My aim was a crystal with a change in volume per atom of 4.793 %, within 0.200 %, chosen from 10 lead-doped crystals. I calculated each candidate's change in volume per atom in turn with CHGNet 0.3.0 in the chgnet package. I started from earlier calculations, which provide the distance to the site's neighbours of every candidate, as listed below.

```
candidate   crystal structure                      defect  mean distance to neighbours (Å)
Cu2ZnSnSe4                I-4  Pb-doped, cell of 32 atoms                             2.79
ScInN2                   P3m1  Pb-doped, cell of 36 atoms                             2.57
Al2GaInO6                  R3  Pb-doped, cell of 40 atoms                             2.33
GaInCu2Te4                I-4  Pb-doped, cell of 32 atoms                             3.07
NbInO4                   P2/c  Pb-doped, cell of 24 atoms                             2.36
Ca4Te3Se                Pm-3m  Pb-doped, cell of 32 atoms                             3.24
B6P                      R-3m  Pb-doped, cell of 28 atoms                             2.24
CuAuO                    Cmme  Pb-doped, cell of 24 atoms                             2.44
Na6S2ClO8F              Fm-3m  Pb-doped, cell of 36 atoms                             2.53
ScGaIn2O6                  R3  Pb-doped, cell of 40 atoms                             2.30
```

Among lead-doped crystals, earlier results suggest that a larger distance to the site's neighbours mostly goes with a smaller change in volume per atom. That gave me a way to choose. The first candidate is Pb-doped CuAuO, and its change in volume per atom comes out as 5.594 %. Since the value is too high, I chose Pb-doped ScInN2, with a distance to the site's neighbours of 2.57 Å, which is larger. The result is 2.043 %. Drawing a straight line through the last two results, I expect the target near a distance to the site's neighbours of 2.47 Å. The closest candidate left is Pb-doped Na6S2ClO8F, at 2.53 Å, which gives 3.293 %. After three runs, the search ends without a match. Going by the results so far and the rule I used to steer the search, the crystal I was after should have a distance to the site's neighbours between 2.44 Å and 2.53 Å. Yet none of the candidates I had not tried falls in that range. The closest I came was Pb-doped CuAuO, at 5.594 %.